The aim is to find, among 8 films with (010) faces that contain germanium, one with a work function of 4.8 eV, to within 0.1 eV. The work function is calculated with LDA in SIESTA 5.4.2, one candidate at a time.

For each candidate, the mean nearest-neighbour distance from earlier calculations is as follows.

| candidate | crystal structure | film | mean nearest-neighbour distance (Å) |
|---|---|---|---|
| GeSn(010) | – | 8 Å, Ge at the surface | 2.7014 |
| NiPtGe2(010) | P2_1/m | 5.4 Å | 2.3444 |
| Ga2GeSn3(010) | – | 8 Å, Ga at the surface | 2.6986 |
| Au2GeSn3(010) | – | 8 Å, Au at the surface | 2.7049 |
| Al2GeSn3(010) | – | 8 Å, Al at the surface | 2.7352 |
| NiPtSiGe(010) | Pmc2_1 | 11.8 Å | 2.3246 |
| TiNiGe2(010) | Pmn2_1 | 11.5 Å | 2.4445 |
| Cu2GeSe3(010) | Imm2 | 5.9 Å | 2.3383 |

For films with (010) faces that contain germanium, earlier data link a larger mean nearest-neighbour distance to a smaller work function in most cases, and this steers the selection.

1. The first candidate is Cu2GeSe3(010), with a work function of 5.0 eV.
2. That is too high. The next candidate has a larger mean nearest-neighbour distance: TiNiGe2(010) (2.4445 Å), which gives 4.1 eV.
3. By a linear estimate, the target corresponds to a mean nearest-neighbour distance of about 2.3619 Å. Of the remaining candidates, NiPtGe2(010) is closest at 2.3444 Å. Its result is 4.8 eV.

The result for NiPtGe2(010), 4.8 eV, meets the target of 4.8 eV.